## Looking through films that contain gallium for a target ionisation energy

The question was which of 9 films that contain gallium comes to an ionisation energy of 9.8 eV, within 0.1 eV. I calculated the ionisation energy one candidate at a time with HSE06@PBE in GPAW. I should add that the structures used here had already been relaxed with LDA. Each candidate's band gap was already available from earlier calculations, and the table below lists them.

| candidate | crystal structure | film | band gap (eV) |
|---|---|---|---|
| GaSb(110) | zinc blende | 4.3 Å | 1.457 |
| Ga2SbAs(110) | – | 9 Å, As at the surface | 1.134 |
| GaAlP2(100) | P-4m2 | 17.3 Å | 1.793 |
| GaAlN2(11-20) | P3m1 | 9.4 Å | 3.719 |
| GaAs(10-10) | wurtzite | 13.7 Å | 1.617 |
| AlGa3O6(100) | – | 12 Å, Al at the surface | 4.561 |
| AlGaInAs3(11-20) | – | 8 Å, As at the surface | 1.686 |
| GaPO4(110) | C222_1 | 14.5 Å | 6.215 |
| GaBSbAs(11-20) | R3m | 7.6 Å | 1.145 |

For films that contain gallium, earlier results show the band gap and ionisation energy mostly rise together: where the band gap is larger, the ionisation energy is mostly higher as well. That guided the choice.

For GaBSbAs(11-20), the first one I calculated, the result was 5.1 eV. To bring the value up, the next candidate needed a larger band gap, so I took GaPO4(110) (6.215 eV), which gave 9.8 eV. That makes this crystal the one being looked for, and the search stops here.